The question is which thickness of a film with (100) faces brings the electron affinity of SnO2 (rutile) to 6.536 eV, within 0.020 eV. Calculations with PW91 in VASP answer it. Before these calculations, each structure was relaxed with PBEsol. The set of possible settings is limited to 4.8, 7.2, 9.5 and 11.9 Å.

Run one is at 4.8 Å. It gives 6.209 eV. The first setting lay at the edge of the range. The resulting value was too low. The search could only continue in one direction. It continued with 9.5 Å. The value there is 6.451 eV.

The last step went the right way, but not far enough. The next run goes further, to 11.9 Å. It gives 6.535 eV. The value falls inside the tolerance. The search took three runs in all.